**Candidate search for a given maximum zone-centre phonon frequency without LO shift among crystals with the Heusler structure**

8 crystals with the Heusler structure are candidates. Goal: maximum zone-centre phonon frequency without LO shift 259.9 cm⁻¹ within 3.0 cm⁻¹. The maximum zone-centre phonon frequency without LO shift of each is computed in turn with PBEsol in the unnamed plane-wave code. For each candidate, the volume per atom is already available from earlier calculations. Values are listed below.

| candidate | volume per atom (Å³) |
|---|---|
| Ir2SiGe | 13.8 |
| NiCu2Pb | 14.2 |
| ScZn2Au | 15.7 |
| TiCo2Ge | 12.0 |
| InNi2Ag | 14.0 |
| TiMnRh2 | 13.9 |
| MnPd2Ge | 14.3 |
| Ac2ZnSn | 30.8 |

Guide for the choice: in earlier results on crystals with the Heusler structure, those with a larger volume per atom mostly had a lower maximum zone-centre phonon frequency without LO shift.

NiCu2Pb is calculated first: 175.7 cm⁻¹. That is too low. Next comes a crystal with a smaller volume per atom: TiCo2Ge, at 12.0 Å³. It gives 259.9 cm⁻¹. This crystal is the one sought. Search complete.